Setting the share of Hf replaced by Zr so that HfO2 (P4_2/nmc) has the required density

Which share of Hf replaced by Zr gives HfO2 (P4_2/nmc) a density of 8.2 g/cm³, within 0.2 g/cm³? Runs with r2SCAN in VASP settle this. The runs are restricted to 0, 25, 50, 75 and 100 %, and no other settings are available.

A first calculation at 100 % yields 6.0 g/cm³. Since the first run was already at an end of the range and came out too low, all remaining settings lie on one side. 75 % is next and gives 7.2 g/cm³.

Linearly, the target would lie at about 54 %. The closest setting available is 50 %. It gives 8.3 g/cm³. That lies within the tolerance, and the search is complete after three runs.

The runs described above are collected in the following table, in the order they were performed.

```
share replaced (%),density (g/cm³)
100,6.0
75,7.2
50,8.3
```